For AlBN2 (P-6m2), we want to find the pressure at which the maximum zone-centre phonon frequency without LO shift comes to 1232.27 cm⁻¹, within 1.00 cm⁻¹. We answer this with calculations using PBE+D3(BJ) in Quantum ESPRESSO. The settings available to us are limited to 0, 1, 2 and 4 GPa, so the search has to stay within these values.

As a starting point we choose 1 GPa, and the calculation gives 1239.04 cm⁻¹. This is too high. From one run alone we cannot tell which way to move, so a second run is made at 2 GPa. It gives 1245.26 cm⁻¹. A straight line through the last two runs reaches the target at about -0.1 GPa. The nearest setting available is 0 GPa, and it gives 1232.24 cm⁻¹. This is within the tolerance, so we stop. In total the search needed three runs.